Exercise: find the biaxial strain in the (0001) plane for which the density of CoNiSi4 (R-3m) equals 5.15 g/cm³ to within 0.01 g/cm³. We use PET-MAD-S 1.6, as implemented in UPET 0.3.1. Only the settings -2.4, -1.6, -0.8 and 0 % are available for the calculations.

The first run is at 0 %. It gives 5.03 g/cm³.

Physics helps here: stretching a crystal usually lowers its density. The current value is too low. So we move to -1.6 %. Its result is 5.15 g/cm³. The result agrees with the target 5.15 g/cm³ within the tolerance. We stop after two runs.